## Picking a crystal by density of states near the Fermi level among crystals that contain scandium

The goal is to find, among 12 crystals that contain scandium, a crystal whose density of states near the Fermi level is 0.79 states/eV per atom to within 0.03 states/eV per atom. The density of states near the Fermi level was computed with r2SCAN+SOC in the unnamed plane-wave code, candidate by candidate. For each candidate, the mean atomic mass is already available:

```
candidate	structure	mean atomic mass (u)
Sc3Sb2S	P-3m1	68.41
ScCu3	I4/mmm	58.90
ScZn2Ru	Heusler	69.20
ScTe	rock salt	86.28
ScGa2Ru	Heusler	71.37
ScCd2Ru	Heusler	92.71
ScSe	rock salt	61.96
LiScAuSn	F-43m	91.89
ScTaN2	P6_3/mmc	63.48
ScP	rock salt	37.97
Sc2AlSi2	Immm	34.61
ScRuGe2	Heusler	72.82
```

The earlier results for crystals that contain scandium point to a trend: a higher mean atomic mass mostly goes along with a higher density of states near the Fermi level. That's what guides the choice here. The first calculation is for ScCu3. It gives 0.41 states/eV per atom. That's below the target. Next is ScRuGe2, whose mean atomic mass is higher at 72.82 u, and it gives 0.50 states/eV per atom. Since the result is below the target, I picked a crystal with a higher mean atomic mass, LiScAuSn with 91.89 u, and got 0.50 states/eV per atom. The value falls short, so the search moves to a higher mean atomic mass. ScCd2Ru, with 92.71 u, comes out at 1.07 states/eV per atom. After four runs, I have to report that the search came up empty. The results and the search rule both point to a mean atomic mass somewhere between 91.89 u and 92.71 u, and there's no untried candidate in that interval. ScCd2Ru's value of 1.07 states/eV per atom was the nearest we got.